Which of 15 carbon-doped crystals had a substitution energy of 1.7 eV, within 0.1 eV? The substitution energy was calculated for one candidate at a time with r2SCAN in VASP. Previous calculations supplied the starting point, namely the change in volume per atom of each candidate, listed here.

| candidate | crystal structure | defect | change in volume (%) |
|---|---|---|---|
| YSc4N5 | R-3m | C-doped, cell of 30 atoms | 0.8 |
| Ga5BP6 | P3m1 | C-doped, cell of 36 atoms | -3.0 |
| Sc3Al2N5 | R-3m | C-doped, cell of 40 atoms | 0.7 |
| Si3Ge | Imm2 | C-doped, cell of 32 atoms | -4.0 |
| ZrB2 | P6/mmm | C-doped, cell of 24 atoms | -1.0 |
| Ga6PN5 | P3m1 | C-doped, cell of 36 atoms | -0.1 |
| B2PN | R3m | C-doped, cell of 28 atoms | -5.0 |
| BN | wurtzite | C-doped, cell of 36 atoms | 0.8 |
| GaB2As3 | P3m1 | C-doped, cell of 24 atoms | -0.2 |
| GaAs | wurtzite | C-doped, cell of 36 atoms | -3.3 |
| Sc3InN4 | Pmmm | C-doped, cell of 32 atoms | 0.7 |
| YSc2AlN4 | Cm | C-doped, cell of 32 atoms | 0.8 |
| In3P2N | Pm | C-doped, cell of 24 atoms | 0.4 |
| SrMg2N2 | P4mm | C-doped, cell of 40 atoms | 1.0 |
| InB2As2P | P3m1 | C-doped, cell of 24 atoms | -0.1 |

Earlier results for carbon-doped crystals showed that those with a larger change in volume per atom mostly had a higher substitution energy, and this guided the choice.

The first candidate was C-doped YSc4N5, with a substitution energy of 4.3 eV. Since the value was above the target, C-doped Ga5BP6 was tried next, with a smaller change in volume per atom of -3.0 %. The result was 2.2 eV. The last two points, on a straight line, placed the target at a change in volume per atom of about -3.9 %. Among those left, C-doped Si3Ge with -4.0 % came closest. Its result was 1.8 eV. That was close enough to 1.7 eV, so this crystal was the one the search had been looking for. It took three runs.